### Which of the crystals that contain iodine has the formation energy we need

To find which of 11 crystals that contain iodine has a formation energy within 0.050 eV/atom of −1.200 eV/atom, I calculated the candidates in turn with r2SCAN, using VASP 6.6.1. The table below lists the mean nearest-neighbour distance of each candidate, which I took from earlier calculations.

\begin{tabular}{lrr}
\hline
candidate & structure & mean nearest-neighbour distance (Å) \\
\hline
MnGaTe2I & P2/m & 2.7903 \\
Na2IN & P-6m2 & 2.5411 \\
Cs2AgBiI5Br & I4mm & 3.1983 \\
CsPbIBr2 & P4/mmm & 3.2618 \\
KAgI2 & P-3m1 & 3.2046 \\
CuI & zinc blende & 2.6065 \\
KTlI2 & P-3m1 & 3.5439 \\
ScP2S4I & P4/mmm & 2.4157 \\
ZnCdIN & R3m & 2.4621 \\
Cs2Sn2IBr4Cl & P4/mmm & 3.1211 \\
KTlPb2I6 & Amm2 & 3.2885 \\
\hline
\end{tabular}

I chose with one rule in mind: for crystals that contain iodine, earlier results show the mean nearest-neighbour distance and the formation energy mostly move in opposite directions, so a larger mean nearest-neighbour distance points to a lower formation energy. The first candidate was CsPbIBr2. Its formation energy is −1.493 eV/atom. As the last result was too low, the search moved to a smaller mean nearest-neighbour distance and took Cs2AgBiI5Br (3.1983 Å), giving −1.191 eV/atom. So this is the crystal I was looking for, and I stopped after two runs.